## Finding the biaxial strain in the (0001) plane at which Pb2TeS (R-3m) reaches a target mean nearest-neighbour distance

Calculations with PET-OMat-S in UPET are used to determine the biaxial strain in the (0001) plane at which the mean nearest-neighbour distance of Pb2TeS (R-3m) equals 3.124 Å, within a tolerance of 0.002 Å. The setup permits calculations at -1.5, 0, +1.5 and +3 %, and no other values can be chosen.

The run at 0 % serves as a starting point and gives 3.095 Å. The value obtained so far is too low. Since stretching a crystal usually moves its atoms apart, the next run uses +3 %, which gives 3.124 Å. The target of 3.124 Å is reached at +3 %, with 3.124 Å, after two runs in total.